Selecting one of the crystals that contain tellurium by density

The aim was to find, among 12 crystals that contain tellurium, one whose density is 4.9 g/cm³ to within 0.1 g/cm³. I used PBEsol in VASP and calculated one candidate at a time.

I already had the mean atomic mass for each candidate, as given below.

| candidate | mean atomic mass (u) |
|---|---|
| Zn3TeO6 (R3) | 41.97 |
| CsBiTe2 (R-3m) | 149.27 |
| K3SbTe4 (I-43m) | 93.68 |
| AlInCdTe4 (I-4) | 109.23 |
| Cu2HgSnTe4 (Aem2) | 119.60 |
| CdHg4Te5 (I-4m2) | 155.28 |
| Ga2GeTe4 (I-4m2) | 103.21 |
| Tl2FeGeTe4 (I-42m) | 130.95 |
| Zn6Te5Se (Cm) | 92.44 |
| K4SnTe4 (P-43m) | 87.28 |
| SnTe (CsCl type) | 123.16 |
| InAuTe2 (I-42d) | 141.75 |

Among crystals that contain tellurium, earlier results show that those with a higher mean atomic mass mostly have a higher density. I used this to guide the choice.

For the first candidate, K4SnTe4, the density is 3.6 g/cm³. The result lies below the target, so the next candidate was Cu2HgSnTe4, with a higher mean atomic mass of 119.60 u. Its result is 6.7 g/cm³. The linear estimate from the last two results is a mean atomic mass of about 100.83 u. Among the remaining crystals, Ga2GeTe4 with 103.21 u is nearest, and its result is 6.5 g/cm³. Since the result is too high, the next candidate has a lower mean atomic mass. I chose Zn6Te5Se (92.44 u), which gives 5.7 g/cm³. I made four runs in total and did not find the crystal I was looking for. By the rule behind the search and the values obtained, its mean atomic mass should lie between 87.28 u and 92.44 u. None of the candidates left untried falls in that window. The nearest value came from Zn6Te5Se, with 5.7 g/cm³.